### Searching among crystals with the zinc-blende structure for a given Debye temperature

Which of 11 crystals with the zinc-blende structure has a Debye temperature of 1179 K, to within 40 K? We calculate the Debye temperature with r2SCAN+rVV10 in VASP 6.6.1, one candidate at a time.

The volume per atom of each candidate is known from earlier calculations and is listed below.

| candidate | volume per atom (Å³) |
|---|---|
| InBi | 38.090 |
| ScN | 14.480 |
| HgS | 25.806 |
| GeC | 12.040 |
| SiC | 10.299 |
| SnC | 16.003 |
| InAs | 28.181 |
| GaSb | 28.507 |
| HgTe | 34.971 |
| YN | 18.169 |
| BP | 11.596 |

A useful guide comes from earlier results for crystals with the zinc-blende structure. Those with a larger volume per atom mostly have a lower Debye temperature, so we pick candidates with this in mind.

The search opens with HgS. Its Debye temperature is 152 K.

We fall short of the target, so the next candidate is SiC, with a smaller volume per atom of 10.299 Å³. Its result is 1195 K.

This is the crystal we were looking for, and the search ends here after two runs.